Using SevenNet at the SevenNet-0 level, we search for the strain along [010] under uniaxial stress at which the volume per atom of MgCu2SiSe2S2 (Fmm2) equals 20.787 Å³ within 0.007 Å³. In the present work, only the settings 0, +1, +2 and +3 % were accessible to calculation.

At 0 %, the first result is 20.642 Å³. The value obtained so far is too low. Since stretching a crystal usually gives it more volume, the next run used +2 %, which gave 20.742 Å³. A linear estimate from the last two runs gives about +2.9 %. The nearest setting that can be used is +3 %, yielding 20.786 Å³. At +3 %, the result of 20.786 Å³ satisfies the target of 20.787 Å³, concluding the search after three runs.